We want the pressure at which ScInN2 (P4/mmm) has a lattice parameter a of 3.2438 Å, give or take 0.0020 Å. I used PBE in Quantum ESPRESSO to find it. The settings available to me are 0, 1.5, 3 and 4.5 GPa, and nothing in between.

I started at 0 GPa. That gives 3.2489 Å. The current value is too high. The relevant fact here is that pressure usually shortens the lattice parameters. Following it, the next setting is 3 GPa. That run gives 3.2323 Å. A linear estimate through the last two runs points to about 0.9 GPa. 1.5 GPa is the nearest setting available, and it gives 3.2405 Å. The target of 3.2438 Å lies between the results for 0 GPa and 1.5 GPa. These two are neighbouring settings. Neither result is within the tolerance. The closer one is 1.5 GPa, with 3.2405 Å. A straight line between the two results would reach the target at about 0.9 GPa.